Finding the share of Ni replaced by Pt that gives AlNi3 (Cu3Au type) a chosen Sommerfeld coefficient

Here we want to know what share of Ni replaced by Pt brings the Sommerfeld coefficient of AlNi3 (Cu3Au type) to 4.8 mJ/(K²·mol of atoms), within a tolerance of 0.1 mJ/(K²·mol of atoms). Each step is a calculation with PBEsol+DMFT using w2dynamics. These calculations start from structures that had already been relaxed with r2SCAN. The calculations assume a paramagnet at 600 K. Before you choose, check which settings are available. The calculations exist only for 0, 16.7, 50 and 83.3 %.

Our first try is at 50 %, and it gives 4.5 mJ/(K²·mol of atoms). Too low so far. One run is not enough to tell the direction, so the next calculation is at 16.7 %, giving 4.8 mJ/(K²·mol of atoms). Since this lies within the tolerance, no further runs are needed.